We sought the strain along [001] under uniaxial stress at which the volume per atom of YTaBr2Cl6 (P1) reaches 29.412 Å³, within 0.010 Å³, using PBE+D3(BJ) calculations in VASP. Within this study, runs can be made at -0.5, 0, +0.5 and +1 % and at no other setting.

A first calculation at 0 % results in 29.328 Å³. At this stage the result was too low. It is known that stretching a crystal usually gives it more volume, so +0.5 % was chosen next, giving 29.386 Å³. Moving further in the same direction, to +1 %, yields 29.451 Å³. The search ended without a match. Although the target of 29.412 Å³ falls between the results for +0.5 % and +1 %, which are adjacent settings, both lie outside the tolerance. Of the two, +0.5 % comes closest (29.386 Å³). A straight line between them reaches the target at roughly +0.70 %.